Using PBEsol in CP2K, we search for the pressure at which the change in volume per atom of LiInCuS3 (Imm2) lies within 0.300 % of −4.536 %. Runs are available only at 1.5, 3, 4.5 and 6 GPa, and no intermediate settings may be used.

A first calculation at 4.5 GPa yields −6.426 %. We are below the target and do not yet know the direction to move in, so we calculate at 1.5 GPa as well and get −2.405 %. The straight line through the two latest runs meets the target at about 3.1 GPa. Taking the nearest available setting, 3 GPa, we find −4.526 %. The result is within the tolerance of the target, so we stop here, having made three runs.